# Which of the crystals of space group P4/mmm has the Debye temperature we want

Among 10 crystals of space group P4/mmm, is there one whose Debye temperature comes to 330.05 K, within 20.00 K? The Debye temperature of each candidate is worked out in turn, using LDA in VASP. The volume per atom of every candidate is known from earlier calculations and is listed here.

```
candidate	volume per atom (Å³)
HfTi2Fe	15.0
TlAg	20.8
HfTiH4	7.6
Ba3ZrHf2O9	14.1
CaLa	35.0
Ba2ZrPbO6	14.8
ScAlN2	9.7
Al5AgWMo	14.9
NiIrSi4	14.0
ZrTiN2	10.5
```

Earlier results for crystals of space group P4/mmm show that those with a larger volume per atom mostly have a lower Debye temperature, which helps to guide the choice.

1. The search opens with TlAg, and the result is 72.21 K.
2. To bring the value up, the next choice has a smaller volume per atom: NiIrSi4, at 14.0 Å³, giving 384.00 K.
3. A linear estimate from the two latest results places the target at about 15.2 Å³ in volume per atom. HfTi2Fe, at 15.0 Å³, is the closest remaining candidate, giving 342.83 K.

This is the crystal being sought, so the search ends here.